The strain along [0001] under uniaxial stress required for a given volume per atom of SiGeSn (P3m1)

Calculations with optB88-vdW in VASP 6.6.1 are used to find the strain along [0001] under uniaxial stress at which the volume per atom of SiGeSn (P3m1) comes to 26.632 Å³, allowing a deviation of 0.040 Å³. Only the settings -2.4, -1.2, 0, +1.2 and +2.4 % are accessible to calculation.

The initial run is made at 0 %. It gives 26.830 Å³. The next run uses −2.4 % and gives 26.445 Å³. This setting was chosen because the value so far was too high, and stretching a crystal usually gives it more volume.

A linear estimate from the last two results places the target near −1.2 %. The run is therefore made at −1.2 %, the closest setting available, and yields 26.634 Å³. The deviation from the target is within the tolerance, and the search ends here.